Aim: find which of 9 crystals that contain antimony reaches a density of 3.27 g/cm³, give or take 0.20 g/cm³. Method r2SCAN, program unnamed, one crystal at a time. Known mean atomic mass of each candidate:

\begin{tabular}{lr}
\hline
candidate & mean atomic mass (u) \\
\hline
K2SrCdSb2 (Pmc2\_1) & 87 \\
KAgSb2S4 (C2) & 65 \\
NaMgSb (P4/nmm) & 56 \\
MgSiSbAs (I2\_12\_12\_1) & 62 \\
InSb (Pmna) & 118 \\
InBiSbAs (R3m) & 130 \\
Al6SbAs5 (P3m1) & 55 \\
Ga3Sb2As (Cmc2\_1) & 88 \\
Cu3Sb (Pmmn) & 78 \\
\hline
\end{tabular}

I go by a trend from earlier results for crystals that contain antimony: the ones with a higher mean atomic mass mostly also have a higher density.

1. Run 1 is InSb, giving 6.97 g/cm³.
2. Too high. I switch to a lower mean atomic mass, choosing KAgSb2S4 at 65 u: 3.90 g/cm³.
3. Since the value is too high, I pick NaMgSb, whose mean atomic mass is lower at 56 u. Result: 3.41 g/cm³.

This is the crystal I was looking for, and the search ends after three runs.